Which of the crystals of 5 elements has the wanted elastic constant C44?

Among 15 crystals of 5 elements, we look for one with an elastic constant C44 of 28.7 GPa, within 3.0 GPa. The elastic constant C44 is calculated with PET-OMAD-S using UPET, for one candidate after another.

The following table shows the mean nearest-neighbour distance of the candidates, as found in earlier calculations.

| candidate | structure | mean nearest-neighbour distance (Å) |
|---|---|---|
| ZnBeCd4Te4Se2 | P3m1 | 2.5921 |
| HfCuAgHgS4 | I-4 | 2.3502 |
| ZnCd4HgTe4Se2 | P3m1 | 2.6944 |
| Ti8VAlC3N3 | P3m1 | 2.1789 |
| TiZnCuAgS4 | I-4 | 2.2997 |
| Zn3Hg3TeSe2S3 | P31m | 2.4213 |
| Zn8Hg2Te4SeS5 | R3m | 2.4346 |
| ZnCd2HgSe2S2 | R3m | 2.4786 |
| Cd4Hg4Te3Se4S | R3m | 2.6436 |
| ZnCuAgSiS4 | I-4 | 2.2325 |
| Ca3Zn2CdSe3S3 | P31m | 2.4760 |
| Ti2WMoSe2S2 | P3m1 | 2.4527 |
| Al2GaInBN5 | R3m | 1.8228 |
| BaSrWMoO8 | I-4 | 1.9278 |
| CsLuScAsC | P4mm | 2.5934 |

Earlier results for crystals of 5 elements show that those with a larger mean nearest-neighbour distance mostly have a lower elastic constant C44, and this guides the choice of candidates.

First we calculate Zn3Hg3TeSe2S3 and obtain 16.1 GPa. That is too low, so the next candidate should have a smaller mean nearest-neighbour distance: HfCuAgHgS4, at 2.3502 Å. It gives 19.7 GPa. Joining the last two results with a straight line points to a mean nearest-neighbour distance near 2.1724 Å. The closest remaining candidate is Ti8VAlC3N3, at 2.1789 Å, which yields 68.3 GPa. A linear estimate from the two most recent results suggests a mean nearest-neighbour distance of roughly 2.3185 Å. The closest candidate left is TiZnCuAgS4, at 2.2997 Å, which yields 26.2 GPa. With this result the search ends: this crystal is the one that was looked for.